The question here is the biaxial strain in the (001) plane at which the Fermi velocity of NaInO (P4/mmm) comes to 5.88 ×10⁵ m/s, within 0.03 ×10⁵ m/s. It is answered by calculations with r2SCAN in VASP. The geometries come from an earlier relaxation with PBEsol. Calculations can be done at -2.4, -1.2, 0, +1.2 and +2.4 % and at no other setting.

Starting at 0 %, the result is 6.18 ×10⁵ m/s. Too high as it stands, the result leaves the direction open, so a second run is made at +2.4 %, giving 5.87 ×10⁵ m/s.

The result lies close enough to 5.88 ×10⁵ m/s, so the search stops after two runs. Interpolation between the runs places an exact value of 5.88 ×10⁵ m/s at about +2.32 %.